## Control of the work function of Ni2SiGe (P2_1/m) by thickness of a film with (010) faces

This search seeks the thickness of a film with (010) faces at which the work function of Ni2SiGe (P2_1/m) equals 4.772 eV within 0.007 eV, computed with PBEsol in Quantum ESPRESSO 7.5. Calculations are available only at 5.1, 6.7, 8.4 and 10.1 Å.

The first run, at 5.1 Å, gives 4.625 eV. The first run, at an extreme setting, gave a value too low, so only settings on one side remain. 6.7 Å is next and gives 4.746 eV.

Moving further in the same direction, to 10.1 Å, yields 4.769 eV. With 4.769 eV, the run at 10.1 Å meets the target. The search took three runs.